Search among 12 point defects in crystals that contain platinum for one with a change in volume per atom of −4.825 %, with a tolerance of 0.300 %. The change in volume per atom of each candidate is calculated in turn, with PBE+D3(BJ) in GPAW 26.7.0.

Known distances to the site's neighbours of the candidates, taken from earlier calculations:

```
candidate  crystal structure                                                                defect  mean distance to neighbours (Å)
PtSn3S8                 C2/m                                            Sb-doped, cell of 24 atoms                             2.93
Pt2Te2SeS                 Pm                                                                25% As                             2.56
PtSnS4                  P2/m                                            Al-doped, cell of 24 atoms                             2.43
Pt2Se3S                 P3m1                                                               8.33% I                             2.70
PtSeS                  P-3m1                                            Br-doped, cell of 24 atoms                             2.63
PtSnSe2S2                 Pm                                             P-doped, cell of 24 atoms                             2.52
PtSe2              CdI2 type  Bi-doped, +1.6% biaxial strain in the (0001) plane, cell of 27 atoms                             2.72
HfPtSe4                P-3m1                                            La-doped, cell of 24 atoms                             2.91
PtSn2S6                P-3m1                                            As-doped, cell of 36 atoms                             2.48
TiPt2Se6               P-3m1                                            As-doped, cell of 36 atoms                             2.49
TiPtSe4                P-3m1                                                                25% As                             2.60
PdPtTe2S2                 Pm                                            Br-doped, cell of 24 atoms                             2.61
```

Among point defects in crystals that contain platinum, a larger distance to the site's neighbours has mostly gone with a larger change in volume per atom in earlier results, so the choice is made with that in mind.

1. A first calculation on Pt2Se3S with 8.33% I returns 2.674 %.
2. Above target, so the next pick is Al-doped PtSnS4, whose distance to the site's neighbours, 2.43 Å, is smaller. Result: −4.834 %.

Found it. This crystal meets the tolerance after two runs.